Screening silver-doped crystals by substitution energy

The aim is to find, among 10 silver-doped crystals, a crystal whose substitution energy comes to 0.80 eV within 0.10 eV. The substitution energy of one candidate at a time is calculated with PET-OMat-S in UPET 0.3.1.

The following table lists the candidates together with their distance to the site's neighbours, which earlier calculations had already provided.

| candidate | crystal structure | defect | mean distance to neighbours (Å) |
|---|---|---|---|
| MgCdSn2P4 | I-4 | Ag-doped, cell of 32 atoms | 2.5073 |
| Mg14ZnGa | Amm2 | Ag-doped, cell of 32 atoms | 3.0720 |
| AlCoCu | half-Heusler | Ag-doped, cell of 24 atoms | 2.5509 |
| LiCdPt6 | P4/mmm | Ag-doped, cell of 32 atoms | 2.8324 |
| SiGeO4 | Cmmm | Ag-doped, cell of 24 atoms | 2.0305 |
| CoNi3Si8 | Pm-3m | Ag-doped, cell of 24 atoms | 2.5042 |
| RbCdF3 | cubic perovskite | Ag-doped, cell of 35 atoms | 2.2667 |
| MgZn2Cd2O5 | R3m | Ag-doped, cell of 30 atoms | 2.2507 |
| AlCu | R-3m | Ag-doped, cell of 32 atoms | 2.7530 |
| Co | fcc | Ag-doped, cell of 27 atoms | 2.5792 |

For silver-doped crystals, earlier results show that the distance to the site's neighbours and the substitution energy mostly move in opposite directions, with a larger distance to the site's neighbours usually meaning a lower substitution energy. This pattern guided which candidates were tried. Calculating Ag-doped RbCdF3 first yields a substitution energy of 3.23 eV. The result is too high. A crystal with a larger distance to the site's neighbours is chosen next, namely Ag-doped MgCdSn2P4, with 2.5073 Å, and the calculation gives 0.95 eV. Since the value lies above the target, the search moves to a larger distance to the site's neighbours and takes Ag-doped AlCoCu (2.5509 Å), which yields 0.85 eV. The target is met by Ag-doped AlCoCu, with 0.85 eV. This took three runs in all.